### Worked example: choosing among point defects in crystals that contain scandium by defect formation energy

Consider 12 point defects in crystals that contain scandium. Using PBE in Quantum ESPRESSO, we calculate the defect formation energy candidate by candidate until one reaches 8.712 eV within 0.400 eV. Earlier calculations give the outward shift of the neighbours of each candidate, as listed in the table below.

| candidate | crystal structure | defect | mean outward shift of neighbours (Å) |
|---|---|---|---|
| Sc3AlN4 | Pm-3m | N vacancy (next to 6 Sc), cell of 31 atoms | 0.1 |
| Sc2TeSe2 | – | Se vacancy (6-fold site), sheet, cell of 34 atoms | 0.0 |
| ScNbO4 | Pmc2_1 | O vacancy (site 2 of 4), cell of 23 atoms | 0.1 |
| Ba2ScTaO6 | P4/mmm | Ba vacancy, cell of 29 atoms | 0.1 |
| ScAlBi2O6 | R3 | Sc-on-Bi antisite (site 2 of 2), cell of 30 atoms | −0.2 |
| ScInO3 | P6_3/mmc | In-on-Sc antisite, cell of 30 atoms | 0.0 |
| YScIn2N4 | R-3m | Y-on-Sc antisite, cell of 32 atoms | 0.1 |
| Cs2KScCl6 | Fm-3m | K-on-Cs antisite, cell of 30 atoms | 0.0 |
| ScCuS2 | P3m1 | Cu vacancy, cell of 35 atoms | 0.0 |
| Sc2Al3In3N8 | Cmm2 | Al vacancy (site 2 of 2), cell of 31 atoms | 0.5 |
| YSc2InN4 | C2/m | Sc-on-Y antisite, cell of 32 atoms | −0.1 |
| ScInN2 | R-3m | Sc vacancy, cell of 27 atoms | 0.2 |

Earlier results for point defects in crystals that contain scandium show that those with a larger outward shift of the neighbours mostly have a higher defect formation energy, and we use this to guide the choice among the candidates.

Beginning with the O vacancy in ScNbO4, we find 5.136 eV. That falls short, so we pick a candidate with a larger outward shift of the neighbours, namely the Sc vacancy in ScInN2 (0.2 Å), which yields 8.535 eV. We have therefore found the crystal we were looking for, after two runs in total.